Biaxial strain in the (010) plane required for a target strain normal to the plane in TiSi (Cmmm)

At which biaxial strain in the (010) plane does the strain normal to the plane of TiSi (Cmmm) come to −2.32 %, within 0.20 %? Calculations with PBEsol in VASP answer this. Runs are possible at -1.6, -0.8, +0.8 and +1.6 % and at no other setting.

We start at −1.6 %, which gives 2.37 %.

With the result too high, the choice of the next setting follows from the fact that a crystal that is stretched in a plane usually gets thinner across it. Running −0.8 % gives 1.11 %.

Drawing a straight line through the last two results gives about +1.38 % for the target. The closest setting that can be run is +1.6 %. It gives −2.37 %.

That result is close enough to −2.32 %, and the search stops.